## Which pressure gives K2TeOF4 (Cmcm) the density we want?

I want the density of K2TeOF4 (Cmcm) to come to 4.05 g/cm³, within 0.03 g/cm³, and I search for the pressure that achieves this with PBEsol calculations in VASP. You can choose among 0, 1.5, 3 and 4.5 GPa, since these are the settings at which runs can be done.

I start at 0 GPa and get 3.46 g/cm³. The value so far is too low. Since pressure raises the density, I know which side to search on, and I try 3 GPa next. It gives 3.89 g/cm³. A straight line through the last two runs reaches the target at about 4.1 GPa. The nearest setting available is 4.5 GPa, and it gives 4.04 g/cm³. This is within the tolerance of the target, so I stop here after three runs.